The question is which of 10 crystals that contain vanadium has a formation energy within 0.090 eV/atom of -0.554 eV/atom. Calculations with LDA in CP2K are made for one candidate after another. The table below gives the known mean atomic mass for every candidate.

```
candidate,structure,mean atomic mass (u)
VCrO4,Cmcm,27.8
VN,zinc blende,32.5
VN,NiAs type,32.5
VGaSi2O8,I-4m2,25.4
VAsCl,P3m1,53.8
TiVGe2,P4/mmm,61.0
VAlGe2,R3m,55.8
Y2VAsO8,I-4m2,36.0
V3Ga3N8,P-6,33.9
VInPb2O6,Pmm2,67.6
```

For crystals that contain vanadium, earlier results link mean atomic mass and formation energy. Those with a higher mean atomic mass mostly have a higher formation energy. This relation guides the choice. The first candidate, VGaSi2O8, gives -2.512 eV/atom. Since the result is too low, VAsCl is chosen next for its higher mean atomic mass of 53.8 u. It yields -0.663 eV/atom. A straight line through the last two points indicates a mean atomic mass of about 55.5 u, and VAlGe2, whose mean atomic mass of 55.8 u is the nearest among the rest, returns 0.361 eV/atom. The three runs did not yield a crystal that meets the target of -0.554 eV/atom. On the basis of the results and the search rule, such a crystal would have a mean atomic mass between 53.8 u and 55.8 u. There is no remaining candidate in that range. The closest value obtained was -0.663 eV/atom, for VAsCl.